Using VASP with PBEsol, we search for the pressure at which the lattice parameter c of MnCuO2 (P-1) comes to 5.8603 Å within 0.0020 Å. The calculations are limited to a fixed set of settings, namely 0, 2.5, 5 and 10 GPa.

A first calculation at 0 GPa yields 5.8714 Å. So far the value is too high. Since pressure usually shortens the lattice parameters, the next run moves to the side that this points to, with 2.5 GPa, and gives 5.8656 Å. A linear estimate through the two most recent results points to about 4.8 GPa. At 5 GPa, the nearest setting available, we get 5.8574 Å. Settings 2.5 GPa and 5 GPa are neighbours, and the target of 5.8603 Å lies between their results. Both are outside the tolerance, so the search ends here without success. Of the two, 5 GPa is closer, at 5.8574 Å. Joining the two results with a straight line suggests the target would be reached at about 4.1 GPa.